The task is to find, among 11 crystals that contain aluminium, one with a refractive index of 1.59 ± 0.03. The candidates are calculated one after another with PBEsol in VASP.

Earlier calculations give the following values of band gap for the candidates.

```json
[
  {"candidate": "Al4SeS3", "structure": "Pm", "band gap (eV)": 1.661},
  {"candidate": "BaAl2B2O7", "structure": "R32", "band gap (eV)": 4.721},
  {"candidate": "AlGa2B3N6", "structure": "Cm", "band gap (eV)": 2.879},
  {"candidate": "Al4CN2O", "structure": "I-42m", "band gap (eV)": 1.854},
  {"candidate": "ScAl2GaN4", "structure": "R-3m", "band gap (eV)": 1.187},
  {"candidate": "Al3GaO6", "structure": "R3", "band gap (eV)": 4.778},
  {"candidate": "AlSbO4", "structure": "P3_221", "band gap (eV)": 2.640},
  {"candidate": "InAlN2", "structure": "I-42d", "band gap (eV)": 1.370},
  {"candidate": "AlAgS2", "structure": "I-42d", "band gap (eV)": 1.832},
  {"candidate": "Cs2NaAlCl6", "structure": "Fm-3m", "band gap (eV)": 4.108},
  {"candidate": "YAlGaN3", "structure": "Imm2", "band gap (eV)": 1.520}
]
```

For crystals that contain aluminium, earlier results suggest that a larger band gap usually comes with a lower refractive index, so the choice follows that trend.

We start with InAlN2, which gives 2.49. The value is too high. Moving to a larger band gap, we calculate BaAl2B2O7, whose band gap is 4.721 eV, and obtain 1.59. This matches the target of 1.59 within the tolerance. The crystal sought has been found.